# Which of the crystals of three elements meets a target effective electron mass

Here we search 11 crystals of three elements for an effective electron mass of 2.57 mₑ, to within 0.03 mₑ. Each candidate is calculated in turn with PBEsol, using GPAW 26.7.0. The table below shows each candidate's minimum direct gap, as found in earlier calculations.

| candidate | structure | minimum direct gap (eV) |
|---|---|---|
| AgBiF4 | Pmn2_1 | 2.1 |
| TiCO4 | F-43m | 3.8 |
| SiGe5N8 | R-3m | 2.1 |
| ScAgSe2 | P-3m1 | 0.9 |
| Bi2TeO6 | Cmce | 1.3 |
| CsNa2Sb | Heusler | 0.8 |
| HfSi4C5 | P3m1 | 1.3 |
| K4ZnSb2 | C222_1 | 1.0 |
| ZnPb2Se3 | P3m1 | 1.2 |
| Cu8SO3 | P-42m | 0.7 |
| NaZnF3 | Pnma | 3.7 |

The choice is guided by a trend seen earlier for crystals of three elements: those with a larger minimum direct gap tend to have a larger effective electron mass. For the first candidate, ScAgSe2, the calculated effective electron mass is 0.40 mₑ. Too low, so the next pick has a larger minimum direct gap. That is TiCO4, at 3.8 eV, and it comes out at 2.56 mₑ. With 2.56 mₑ, the crystal TiCO4 meets the target. That took two runs in total.